Screening crystals of three elements by formation energy

Among 11 crystals of three elements, we seek one with a formation energy of -0.5115 eV/atom within 0.0700 eV/atom. The calculations use RPBE as implemented in SIESTA 5.4.2, one candidate at a time. Previous calculations provide the mean nearest-neighbour distance for all candidates. The table below collects them.

| candidate | mean nearest-neighbour distance (Å) |
|---|---|
| Lu2ScTl9 (P-3m1) | 3.3860 |
| La3ScN (Pm-3m) | 2.8340 |
| InNi2Sb (Pmn2_1) | 2.6179 |
| Co4AgRh (P-6) | 2.5798 |
| Zr5CN4 (R-3m) | 2.3119 |
| TiNbN2 (P4/mmm) | 2.1862 |
| ZrHfO4 (P-4m2) | 2.0787 |
| ZrGe2Sn (P-4m2) | 2.7211 |
| MgSiN2 (P3m1) | 1.8083 |
| Al5AgSe8 (F-43m) | 2.5350 |
| Y6ZnAg (P-6m2) | 3.3192 |

Previous results on crystals of three elements indicate that the formation energy is mostly higher where the mean nearest-neighbour distance is larger. The search relies on this trend. ZrHfO4 is calculated first. The result is -3.3149 eV/atom. The value lies below the target, so we move to a larger mean nearest-neighbour distance. Lu2ScTl9 has 3.3860 Å and gives -0.0323 eV/atom. A straight line through the last two results puts the target at a mean nearest-neighbour distance of about 3.1952 Å. Among the remaining candidates, Y6ZnAg comes nearest, at 3.3192 Å. It gives -0.0315 eV/atom. Y6ZnAg does not follow the trend. Its result moves away from the target, so the mean nearest-neighbour distance is not the sole guide. The search goes on. Since the value is above the target, we try La3ScN, with a smaller mean nearest-neighbour distance of 2.8340 Å. This gives -0.5082 eV/atom. The target, -0.5115 eV/atom, is thus met by this crystal. In total the search took four runs.